This section searches 10 crystals that contain fluorine for one with a minimum direct gap of 8.87 eV, to within 0.20 eV. Candidates are calculated one at a time with HSE06@PBE in GPAW 26.7.0. All structures entering these calculations had previously been relaxed with PBEsol.

The following table gives the mean atomic mass of each candidate, which is known beforehand.

| candidate | structure | mean atomic mass (u) |
|---|---|---|
| CsSrF3 | cubic perovskite | 55.5 |
| CaLiAlF6 | P312 | 20.9 |
| PbClF | P4/nmm | 87.2 |
| LiAuF6 | R-3 | 39.7 |
| CsHF2 | I4/mcm | 43.0 |
| LuSeF | R-3m | 91.0 |
| BaClF | P4/nmm | 63.9 |
| Li3OF | Pm-3m | 11.2 |
| Cs2BrF | P4/mbm | 91.2 |
| Be3CdF8 | C2/m | 24.3 |

The choice was guided by a trend seen in earlier results for crystals that contain fluorine, namely that a higher mean atomic mass mostly comes with a smaller minimum direct gap.

As a starting point, CsSrF3 is calculated, giving a minimum direct gap of 8.53 eV. Since the result lies below the target, the next candidate should have a lower mean atomic mass. This is CsHF2, with 43.0 u, and its calculation gives 8.75 eV. This crystal therefore meets the target of 8.87 eV, and no further candidates need to be examined.